I search for the strain along [110] under uniaxial stress at which the minimum direct gap of C (diamond) comes to 5.39 eV, accepting a deviation of 0.02 eV. Each run is an LDA calculation in FLEUR. I took the crystal structures from earlier relaxations with r2SCAN. The settings available to me are -2.4, -1.6, -0.8 and 0 %, and nothing in between.

The first run, at 0 %, gives 5.55 eV. Starting from the extreme setting gave a value that is too high, so I move inward to -1.6 %. The result is 5.24 eV.

I draw a straight line through the last two results. It meets the target near -0.83 %, so I run at -0.8 %, the closest setting, and get 5.40 eV. That is close enough to the target of 5.39 eV, and I stop.

The following table gathers the runs in sequence, from the first to the last.

| strain (%) | minimum direct gap (eV) |
|---|---|
| 0 | 5.55 |
| -1.6 | 5.24 |
| -0.8 | 5.40 |